The search seeks, among 11 crystals that contain aluminium, one with a band gap of 1.532 eV to within 0.080 eV, calculating each candidate in turn with MS2 in GPAW 26.7.0. The crystal structures were relaxed beforehand with r2SCAN. Each candidate's mean atomic mass, known in advance, is given below.

| candidate | structure | mean atomic mass (u) |
|---|---|---|
| Zr2Al | I4/mcm | 69.8 |
| AlInAsP | P3m1 | 61.9 |
| Ba3Al2Si2 | Immm | 74.6 |
| YAlF6 | P4/mmm | 28.7 |
| ZnAlCuSe3 | Cm | 65.5 |
| Al2CuAgTe4 | Ama2 | 92.0 |
| AlInP2 | P-4m2 | 50.9 |
| Al2Ga4As5P | P1 | 61.5 |
| Al3Ir | P6_3/mmc | 68.3 |
| Al4AsP3 | Amm2 | 34.5 |
| Sc2Al2InN5 | Imm2 | 32.9 |

Earlier results for crystals that contain aluminium show that those with a higher mean atomic mass mostly have a smaller band gap, which guides the choice of candidates. Calculation begins with ZnAlCuSe3, whose band gap is 0.898 eV. Since the value is too low, Al2Ga4As5P follows, with its lower mean atomic mass of 61.5 u. The result is 1.502 eV. This meets the target of 1.532 eV within the tolerance, so the crystal is the one looked for.